The target is a density of 11.796 g/cm³ for NiPt3Si3Ge (Pm), within 0.050 g/cm³, and the setting to find is the pressure. The runs used PBE in CP2K. The available settings for runs are 0, 4, 8, 12 and 16 GPa, and no others.

At 16 GPa, the first run gives 11.969 g/cm³. The value so far is too high. Since pressure raises the density, the next run was 8 GPa, which gave 11.546 g/cm³. Drawing a straight line through the last two results puts the target near 12.7 GPa. I ran the nearest setting, 12 GPa, and got 11.764 g/cm³. This lies within the tolerance of the target, which ends the search.

For reference, the full list of runs, oldest first:

```json
[
  {"pressure (GPa)": 16, "density (g/cm³)": 11.969},
  {"pressure (GPa)": 8, "density (g/cm³)": 11.546},
  {"pressure (GPa)": 12, "density (g/cm³)": 11.764}
]
```